At which share of Si replaced by Ge does the mean nearest-neighbour distance of SiC (zinc blende) reach 1.8950 Å, within 0.0050 Å? This question is answered by calculations with PBE in VASP 6.6.1. Calculations can be carried out only at the following settings: 0, 25, 50, 75 and 100 %.

Starting at 25 %, the value comes out as 1.9118 Å. Too high so far. To find out which way the value moves, we try 75 % and obtain 1.9408 Å. Since the previous step led away from the target, the next calculation is made at 0 %, with the result 1.8963 Å. The result falls within the tolerance, and the search stops after three runs.